Calculations with PBE in VASP 6.6.1 are used to find the biaxial strain in the (001) plane that brings the electronic permittivity of Rb2TeCl6 (Fm-3m) to 3.098, within 0.007. Calculations are available only at the following settings: -3.6, -2.4, -1.2 and 0 %.

Starting at -3.6 %, the value comes out as 3.224. A value that is too high at an extreme setting leaves one direction open. The search moves to -2.4 %, which gives 3.177. A linear estimate from the last two runs points to about -0.4 %. The closest setting available is 0 %, which gives 3.094. The value falls inside the tolerance around the target, 3.098, and the search ends.